# Search over strain along [100] under uniaxial stress for the target density of Y2Sc3N5 (C2/m)

This entry tracks a search for the strain along [100] under uniaxial stress that brings the density of Y2Sc3N5 (C2/m) to 5.064 g/cm³, within 0.009 g/cm³, using PET-OMAD-S calculations in UPET. Bear in mind that we can only look at -3, -1.5, 0, +1.5 and +3 %, since those are the settings for which runs can be done here.

Starting from 0 %, the first result is 5.110 g/cm³. The value so far is too high. Since stretching a crystal usually lowers its density, the next setting to try is +3 %, which gives 5.014 g/cm³. A straight line through the last two runs reaches the target at about +1.4 %. The nearest available setting is +1.5 %, which gives 5.063 g/cm³. That is close enough to the target of 5.064 g/cm³, and the search ends.